Target formation energy among crystals that contain hafnium

The question is which of 9 crystals that contain hafnium has a formation energy of -3.0325 eV/atom, within 0.1000 eV/atom. The formation energy is calculated for one candidate at a time with MACE-MPA-0 in MACE.

The mean nearest-neighbour distance of each candidate, known from earlier calculations, is listed in the table below.

```
candidate,mean nearest-neighbour distance (Å)
HfSn (P2_13),2.92
Hf6GaPb (Pm-3),2.81
HfTa2NbO8 (Imm2),2.04
Hf4AlGa3 (Pmmm),2.94
HfAg2PbO4 (P-3m1),2.13
HfTi2TaSi4 (Pmmm),2.60
Hf2NbNiSi4 (Pm),2.47
HfTaAl4C5 (R3m),2.06
MgHfO3 (R3m),2.01
```

For crystals that contain hafnium, earlier results indicate that the formation energy is mostly higher when the mean nearest-neighbour distance is larger. This trend was applied when selecting candidates. A first calculation for HfTi2TaSi4 yields -0.4272 eV/atom. Since the value is too high, a smaller mean nearest-neighbour distance is looked for. MgHfO3 (2.01 Å) is chosen and gives -3.0066 eV/atom. With this, the sought crystal is found, and no further candidates were calculated.